# A screen of crystals that contain aluminium by longitudinal speed of sound

The question is which of 11 crystals that contain aluminium has a longitudinal speed of sound of 8.2 km/s, within 0.3 km/s. The longitudinal speed of sound is calculated with LDA in Quantum ESPRESSO 7.5, one candidate at a time.

Known values of mean atomic mass for the candidates are as follows.

```
candidate    structure  mean atomic mass (u)
Al2Ru             Fddd                 51.68
AlIn2As3         P-3m1                 80.23
AlSb       zinc blende                 74.37
ScAlCu2        Heusler                 49.76
Ba2TaAlO6        Fm-3m                 57.86
AlN        zinc blende                 20.49
Al2PN            P-4m2                 24.74
ScAlO3             R3c                 23.99
AlGaHgS4           I-4                 60.79
AlB2SbP2          P3m1                 38.72
AlN           wurtzite                 20.49
```

For crystals that contain aluminium, earlier results link a higher mean atomic mass with a lower longitudinal speed of sound in most cases, which indicates where to look next. First, AlGaHgS4 is calculated, giving a longitudinal speed of sound of 4.1 km/s. Since the result falls short of the target, the next choice is ScAlO3, whose mean atomic mass of 23.99 u is lower. It yields 9.1 km/s. A straight line through the last two results puts the target at a mean atomic mass of about 30.61 u. Of the remaining candidates, Al2PN comes nearest with 24.74 u and gives 8.7 km/s. The next candidate, AlB2SbP2, has a higher mean atomic mass of 38.72 u, chosen because the last result was too high. Its result is 7.4 km/s. At this point the search is closed without a result. Its guiding rule and the values obtained so far require mean atomic mass between 24.74 u and 38.72 u. The untried candidates all lie outside this window. The nearest computed value was Al2PN's, at 8.7 km/s.